### Search among crystals of space group P3m1 for a given effective electron mass

The question is which of 11 crystals of space group P3m1 has an effective electron mass of 0.16 mₑ, within 0.01 mₑ. The effective electron mass is calculated for one candidate at a time with LDA in SIESTA. Relaxation of the crystal structures had been done beforehand with PBEsol.

Each candidate's band gap, known from earlier calculations, appears in the following table.

```
candidate    band gap (eV)
AlGaIn4N6              0.3
InAlN2                 1.1
NaAgCl2                1.9
Mg2Cd4Te3S3            0.3
GaInP2                 0.6
Zn2CdHgTe4             0.3
Zn6TeSe4S              0.5
YScGaN3                0.7
AlGaIn4P6              0.6
ZnPbSe2                0.5
MgZn2CdO4              0.4
```

Among crystals of space group P3m1, a larger band gap has mostly gone with a larger effective electron mass in earlier results. The choice of candidates follows this trend.

1. The search opens with YScGaN3, which gives 0.35 mₑ.
2. With the result too high, AlGaIn4N6 is chosen for its smaller band gap of 0.3 eV. It yields 0.06 mₑ.
3. Drawing a straight line through the two latest results gives a band gap of about 0.4 eV. Among the remaining crystals, MgZn2CdO4 (0.4 eV) is nearest, with a result of 0.16 mₑ.

That value lies close enough to 0.16 mₑ, and this crystal ends the search after three runs.